The task is to find which of 12 films that contain scandium has a surface energy of 1.7 J/m², within 0.1 J/m². The surface energy is calculated for one candidate at a time, with PET-MAD-S 1.6 in UPET 0.3.1.

For each candidate, the mean nearest-neighbour distance is already known from previous calculations. The table collects these values.

\begin{tabular}{lrrr}
\hline
candidate & crystal structure & film & mean nearest-neighbour distance (Å) \\
\hline
ScSe(11-20) & NiAs type & 3.7 Å & 2.66 \\
Sc3Al2N5(010) & Immm & 8.8 Å & 2.10 \\
Sc2Pt(001) & Pnma & 8.3 Å & 2.62 \\
Sc2GeTe4(100) & I-4m2 & 11.7 Å & 2.80 \\
ScIr3(111) & Cu3Au type & 4.5 Å & 2.64 \\
ScNbB2(100) & Pmn2\_1 & 9.5 Å & 2.07 \\
Sc2Ge2Te3Se2(010) & Cm & 8.5 Å & 2.69 \\
Sc3AlInN5(110) & I4mm & 4.5 Å & 2.09 \\
Sc2In(11-20) & P6\_3/mmc & 7.6 Å & 2.99 \\
YScN2(110) & P4/mmm & 4.7 Å & 2.19 \\
ScAlN2(001) & I4\_1/amd & 6.3 Å & 2.04 \\
Sc5InN6(100) & C2/m & 9.5 Å & 2.13 \\
\hline
\end{tabular}

Within films that contain scandium, the surface energy is mostly lower where the mean nearest-neighbour distance is larger. This rule from earlier results directs the search.

The first candidate is Sc2Pt(001). Its surface energy comes out as 1.4 J/m². The value is below the target. The next candidate should have a smaller mean nearest-neighbour distance. YScN2(110) has 2.19 Å, and it gives 1.1 J/m². The result for YScN2(110) moved away from the target, against the rule of thumb. So the mean nearest-neighbour distance is not all that counts. The search goes on. Since the result is below the target, a crystal with a smaller mean nearest-neighbour distance is chosen next. This is ScAlN2(001), whose mean nearest-neighbour distance is 2.04 Å, and its result is 1.7 J/m². The target of 1.7 J/m² is reached within the tolerance. This crystal is the answer, found after three runs.